To find which of 11 crystals of space group P3m1 that contain mercury has a formation energy of -0.13 eV/atom within 0.03 eV/atom, I calculated the formation energy for one candidate at a time with PBE in VASP. For each candidate, the mean nearest-neighbour distance is known from earlier work. The table lists them.

| candidate | mean nearest-neighbour distance (Å) |
|---|---|
| CdHg2Te2S | 2.735 |
| Zn2HgTe2S | 2.563 |
| Mg5HgTe4Se2 | 2.711 |
| Hg6TeSe5 | 2.729 |
| Mg3ZnHg2S6 | 2.464 |
| Mg2TlHgPt2Si2 | 2.668 |
| MgHg3O4 | 2.145 |
| CdHgTeS | 2.654 |
| Rb5Hg3 | 3.721 |
| Zn2CdHgO4 | 2.053 |
| ZnCd2HgSe4 | 2.616 |

Looking at earlier results for crystals of space group P3m1 that contain mercury, the ones with a larger mean nearest-neighbour distance mostly show a higher formation energy, so the mean nearest-neighbour distance serves as a guide in the choice. Starting with Zn2CdHgO4, the result is -0.96 eV/atom. The result is below the target, so I moved to a crystal with a larger mean nearest-neighbour distance, namely CdHg2Te2S (2.735 Å). That gives -0.26 eV/atom. Too low. A larger mean nearest-neighbour distance should help, so Rb5Hg3 is next, with a mean nearest-neighbour distance of 3.721 Å, and it gives -0.12 eV/atom. So this crystal is the one, found after three runs.